Which shear strain between [1-100] and [11-20] gives Zr2HfS6 (P-3m1) a minimum direct gap of 2.649 eV, within 0.005 eV? We answer this with HSE06@PBE calculations in GPAW. All structures here are relaxed beforehand with r2SCAN+D3(BJ). Runs are available at 0, +0.75, +1.5 and +2.25 % and at no other setting, so the answer must be one of these.

Our first setting is 0 %. It gives 2.680 eV. Our first choice is the setting at one end of the range, and the result is too high. Only one side is left to search. We continue with +1.5 %, which gives 2.615 eV. The last two runs, joined by a straight line, put the target at about +0.72 %. We take +0.75 % as the nearest setting and find 2.648 eV. The result matches 2.649 eV within the tolerance, which ends the search.